This example searches 12 crystals that contain lithium for a formation energy of -1.56 eV/atom, within 0.09 eV/atom. Using Quantum ESPRESSO 7.5 with PBE, we calculate the candidates one by one.

Earlier calculations already give the volume per atom of each candidate, as listed in the table below.

| candidate | structure | volume per atom (Å³) |
|---|---|---|
| Li2TiWO6 | R3 | 10.350 |
| LiMnAsO4 | Pnma | 12.079 |
| Li2MgSi2O6 | R-3 | 10.595 |
| LiTi2S4 | spinel | 18.729 |
| Li4HCl3 | Pm-3m | 15.629 |
| LiTaO3 | C2/m | 12.472 |
| Li2O | Pn-3m | 12.063 |
| LiNbO3 | C2/m | 12.624 |
| Li2NbAsO6 | R-3 | 9.922 |
| LiZnSn2 | P-3m1 | 22.676 |
| Li2Pd | R3m | 15.757 |
| KLi2AuO2 | P1 | 15.996 |

The choice is guided by earlier results for crystals that contain lithium. In these, a larger volume per atom mostly comes with a higher formation energy.

1. The search starts with Li2Pd, which gives -0.29 eV/atom.
2. This is too high, so a crystal with a smaller volume per atom comes next: Li2NbAsO6, with 9.922 Å³. It gives -1.97 eV/atom.
3. A linear estimate from the two most recent results suggests a volume per atom of roughly 11.346 Å³. The closest candidate left is Li2O, at 12.063 Å³, which yields -1.58 eV/atom.

That is close enough to -1.56 eV/atom, and the search ends with this crystal.